For SiGeO4 (I-4), I want the biaxial strain in the (110) plane that puts the density at 2.885 g/cm³, within 0.006 g/cm³. The runs use PET-OMat-S in UPET. The available settings are -1.5, -0.75, 0, +0.75 and +1.5 %, and I have no runs between them.

Starting at 0 %, I get 2.858 g/cm³. The value so far is too low. Since stretching a crystal usually lowers its density, I moved to -1.5 %, which gave 2.922 g/cm³.

Drawing a straight line through the last two results, I expect the target at about -0.63 %. At -0.75 %, the nearest setting, I get 2.888 g/cm³. This falls within the tolerance, so I ended the search.